# Crystals of space group R3 with a given mean nearest-neighbour distance

The search seeks, among 12 crystals of space group R3, one with a mean nearest-neighbour distance of 2.6276 Å to within 0.0300 Å, calculating each candidate in turn with PET-OMAD-S in UPET 0.3.1.

Known values of mean atomic mass for the candidates are as follows.

```
candidate  mean atomic mass (u)
CoNi3Si4                     43
GaIn3O6                      51
Zr3Sn3N8                     53
Pd4Te5Se3                   108
Ag6SbPS6                     71
InAu4Sb                     171
RuMo3Ge4                     85
Cd6TeSe5                    100
Zr6PC2N                      62
In6AsP5                      77
NaLiTa2O6                    49
LiV2HO6                      21
```

Candidates are selected according to a trend among crystals of space group R3: earlier results show that a higher mean atomic mass mostly goes with a larger mean nearest-neighbour distance.

The first candidate, CoNi3Si4, gives a mean nearest-neighbour distance of 2.3282 Å.

To raise the result, In6AsP5, with a higher mean atomic mass of 77 u, is calculated next: 2.5513 Å.

A straight line through the last two results puts the target at a mean atomic mass of about 89 u. Of those left, RuMo3Ge4 comes nearest (85 u) and gives 2.4766 Å.

Contrary to the rule of thumb, RuMo3Ge4 departs further from the target, showing that mean atomic mass does not decide alone. Since the value is too low, Pd4Te5Se3 follows, with its higher mean atomic mass of 108 u. The result is 2.6444 Å.

It is thus the crystal sought, found after four runs.